# Tuning the density of TiPbCl6 (R3) by biaxial strain in the (0001) plane

For TiPbCl6 (R3), we seek the biaxial strain in the (0001) plane at which the density equals 3.474 g/cm³ within 0.009 g/cm³, using rev-vdW-DF2 calculations in VASP. For reference, the available settings are 0, +1, +2 and +3 %, and no others.

A first run is made at 0 %. The result is 3.583 g/cm³. It is known that stretching a crystal usually lowers its density. With the current value too high, the next setting to try is +2 %, which yields 3.492 g/cm³. That was a step in the right direction, though too short. At +3 %, further along, the result is 3.447 g/cm³. No setting meets the target of 3.474 g/cm³. The neighbouring settings +2 % and +3 % give results on either side of it, and both fall outside the tolerance. Of these, +2 % comes closest at 3.492 g/cm³. Interpolating linearly, the target would be reached at about +2.4 %.